We search 13 films that contain aluminium for an electron affinity of 2.07 eV, allowing 0.09 eV. One candidate at a time is calculated with HSE06@PBE in GPAW. The structures used here come from an earlier relaxation with LDA.

From earlier calculations, the candidates have the following band gaps:

```
candidate         crystal structure                     film  band gap (eV)
Al3InO6(0001)                     –   9 Å, In at the surface          3.525
InAlSb2(11-20)                  R3m                   11.1 Å          1.028
NbAlO4(010)                    Cmmm                   12.9 Å          3.571
Al2In2As3P(010)                  Cm                   10.2 Å          1.453
AlInS3(10-10)              P6_3/mmc                   13.5 Å          1.830
Al2GaInO6(10-10)              P-3m1                    8.2 Å          3.406
Ga3AlN4(010)                     Cm                    7.9 Å          3.341
AlAgTe2(110)                  I-42d                   13.2 Å          2.113
AlGa3O6(100)                      –  12 Å, Al at the surface          4.561
Al2O3(100)                     C2/m                    5.7 Å          6.245
GaAl3As4(010)                    Cm                    9.9 Å          2.104
AlGa2Sb3(11-20)                P3m1                    8.6 Å          1.127
AlP(10-10)                 wurtzite                   13.3 Å          2.490
```

Among films that contain aluminium, a larger band gap mostly goes with a smaller electron affinity, as earlier results show. The search uses this to pick candidates. We start with AlInS3(10-10) and obtain 4.34 eV. The result is too high. With a larger band gap of 6.245 eV, Al2O3(100) is next and gives 2.08 eV. Its value matches the target of 2.07 eV within the tolerance, so this is the crystal we were looking for.